# Screening crystals that contain tantalum for a set value of shear modulus

This search runs through 8 crystals that contain tantalum to find a shear modulus of 39.26 GPa, allowing 3.00 GPa. Calculations with PET-OMat-S in UPET are done for one crystal at a time. The formation energy of each candidate is known from earlier calculations and is listed below.

```
candidate   structure  formation energy (eV/atom)
TaNbWSi6         I4mm                     -0.3865
TaP         rock salt                     -0.4069
HfTaNb2N4        P3m1                     -1.2467
TaAlCoPt         P4mm                     -0.6307
TaV5Si2C4       P-3m1                     -0.5624
Ti2TaNiSi4         Pm                     -0.4865
TaNbMoSi6      P222_1                     -0.4839
TiTa2VGe4        P2/m                     -0.0588
```

Among crystals that contain tantalum, a higher formation energy has mostly gone with a lower shear modulus in earlier results. The choice of candidates follows this.

The search starts with TaAlCoPt, which gives 100.16 GPa.

Since the value is too high, the search moves to a higher formation energy. TiTa2VGe4, with -0.0588 eV/atom, gives 40.83 GPa.

The calculation for TiTa2VGe4 gives 40.83 GPa, which meets the target.